To find a crystal among 10 crystals of 5 elements whose band gap equals 9.9 eV within 0.1 eV, we calculated the band gap candidate by candidate using mBJ in VASP. All calculations were performed on structures that had previously been relaxed with PBEsol.

As a guide to the search, the table below lists the mean atomic mass of each candidate, which is already known.

```
candidate	structure	mean atomic mass (u)
K4AgAuSbAs	Cm	82
Y6AlGaCd2S14	P3	54
HfZnCdSnO6	R3	57
NaLiTaNbO6	C2	40
NaLiMgGeO4	C2/m	24
NaLiIn4Ag2S8	C2	60
RbBe2BO3F2	R32	22
KNaTaNbO6	R3m	43
BaSrZrSnO6	F-43m	53
Al3In3Sb2As2P2	Cm	73
```

The choice of candidates was guided by earlier results for crystals of 5 elements, in which a higher mean atomic mass mostly goes together with a smaller band gap. The search started with K4AgAuSbAs, whose band gap comes out as 1.8 eV. The value falls short of the target, and we therefore selected RbBe2BO3F2, whose mean atomic mass of 22 u is lower. Its calculation gives 9.9 eV. This crystal is therefore the one sought, and the search ended after two runs.